Here's the question: at which share of Ta replaced by V does the longitudinal speed of sound of TaB2 (P6/mmm) reach 9.0 km/s, to within 0.2 km/s? We answer it with PBEsol calculations in VASP. Before guessing, remember that the setting can only be 0, 33.3, 66.7 and 100 %, because those are the runs we are able to do.

Starting with 0 %, the result is 7.0 km/s. Look at where we started: an end of the range, and the value was already too low. Only one direction is left, so we go to 33.3 %, which gives 7.7 km/s. A linear estimate from the last two runs points to about 95 %. Taking the nearest available setting, 100 %, we get 11.1 km/s. Drawing a straight line through these two points, the target falls at roughly 59 %. We go to 66.7 %, the closest setting we can use, and get 8.9 km/s. Here the result is inside the tolerance, and the search is done after four runs.